There are 13 crystals that contain hydrogen to choose from. We want one whose density is 9.566 g/cm³, within 0.300 g/cm³, and we calculate one candidate at a time with PET-MAD-S 1.6 in UPET.

The table below gives the mean atomic mass of each candidate, which is known in advance.

```
candidate         structure  mean atomic mass (u)
CaH2CClO3              C2/m                  17.2
ZnBe2H6                C222                   9.9
LuH2               fluorite                  59.0
KHF2                   R-3m                  19.5
CsPH2O4              P2_1/m                  28.7
YScAg2H8                I-4                  29.8
YGaH2Se2               Pmm2                  53.1
NaHgH3     cubic perovskite                  45.3
BaHF           half-Heusler                  52.4
CsHF2                I4/mcm                  43.0
HfH2               fluorite                  60.2
ZrHgH6                 R-3m                  37.2
KBH4                  F-43m                   9.0
```

For crystals that contain hydrogen, earlier results suggest a pattern. Where the mean atomic mass is higher, the density is mostly higher as well. We let this guide the search. We start the search with HfH2 and obtain 11.504 g/cm³. We are above the target, so the next crystal should have a lower mean atomic mass. BaHF fits, with 52.4 u, and gives 4.335 g/cm³. A straight line through the last two results puts the target at a mean atomic mass of about 58.1 u. Of the crystals left, LuH2 comes nearest, with 59.0 u. It gives 9.526 g/cm³. We stop at LuH2. Its value of 9.526 g/cm³ meets the target of 9.566 g/cm³, after three runs in total.